This section determines the biaxial strain in the (0001) plane at which the density of Al2GaInN4 (P3m1) reaches 5.28 g/cm³, within 0.02 g/cm³. The answer is obtained from PET-OMat-S+D3(BJ) calculations in UPET. The available runs are restricted to the settings -2, -1, 0, +1 and +2 %.

A first calculation at +1 % gives 5.05 g/cm³.

The last value was too low. Because stretching a crystal usually lowers its density, the search continued at -1 %, where the value is 5.20 g/cm³.

A straight line through the last two runs reaches the target at about -2.1 %. The nearest available setting is -2 %, which gives 5.29 g/cm³.

The result agrees with the target of 5.28 g/cm³ within the tolerance, so no further run is needed.